At which biaxial strain in the (0001) plane does the mean nearest-neighbour distance of Si2Ge2SnC (P3m1) come to 2.1907 Å, to within 0.0020 Å? Calculations with r2SCAN in the unnamed code are used to answer this. Calculations are available only at the following settings: -2, -1, 0, +1 and +2 %.

At −2 %, the initial calculation yields 2.1702 Å. So far the result is too low. It is known that stretching a crystal usually moves its atoms apart. The search therefore moves to 0 %, which yields 2.1912 Å. The deviation from the target is within the tolerance, and the search stops here.